## Reaching a target band gap in SnS2 (CdI2 type) by varying the shear strain between [11-20] and [1-100]

The question: at which shear strain between [11-20] and [1-100] does the band gap of SnS2 (CdI2 type) reach 2.296 eV, within 0.010 eV? Calculations with mTASK in VASP 6.6.1 answer it. The geometries come from an earlier relaxation with r2SCAN+D3(BJ). Only the settings 0, +1.5, +3 and +4.5 % are open to us.

We begin at +1.5 %. The result is 2.372 eV. Too high so far. We cannot yet tell which way to move. The second run, at +3 %, yields 2.293 eV.

This falls within the tolerance. No further runs are needed. To hit exactly 2.296 eV, interpolation suggests a setting of about +2.94 %.